Which of these 11 crystals of space group P-43m has an effective electron mass of 0.5 mₑ, within 0.1 mₑ? To find out, we calculate the effective electron mass candidate by candidate, with PBE in VASP.

Earlier calculations provide the band gap of every candidate, which we collect here.

| candidate | band gap (eV) |
|---|---|
| NbAg3Se4 | 1.383 |
| Cu4SO | 1.139 |
| Zn4Te3Se | 0.933 |
| Zr4Co4Bi3Sb | 0.979 |
| Cd4TeS3 | 0.665 |
| Sc3AlN4 | 2.428 |
| NaLi4Ag3Se4 | 0.742 |
| NbAg3S4 | 1.666 |
| CuAg3Br4 | 0.551 |
| Li4InAg3S4 | 1.028 |
| NaLi4Ag3S4 | 1.077 |

For crystals of space group P-43m, earlier results suggest a simple trend: the band gap and the effective electron mass tend to rise together, so a larger band gap mostly means a larger effective electron mass. We let this trend guide the search. For NaLi4Ag3S4, the first crystal we calculate, the effective electron mass is 0.2 mₑ. Since the value is too low, the next candidate should have a larger band gap. We take NbAg3Se4, with 1.383 eV, which gives 1.2 mₑ. The last two results give a linear estimate. The target should lie at a band gap of about 1.169 eV. Among those left, Cu4SO is closest at 1.139 eV. It yields 0.6 mₑ. At 0.6 mₑ, Cu4SO is close enough to 0.5 mₑ, and the search is complete after three runs.